The goal here is to find the biaxial strain in the (001) plane at which AlGa4AsP4 (Imm2) has a mean nearest-neighbour distance of 2.3834 Å, within 0.0010 Å. We answer this with PET-OMat-S, using UPET. The set of allowed settings is limited to -1.6, -0.8, 0, +0.8 and +1.6 %.

The search begins with a run at 0 %, which gives 2.3974 Å. To correct a value that is too high, we use the fact that stretching a crystal usually moves its atoms apart. This leads to -1.6 %, and the run gives 2.3829 Å. This meets the tolerance, and the search finishes. An interpolation between the runs places the exact value of 2.3834 Å near -1.545 %.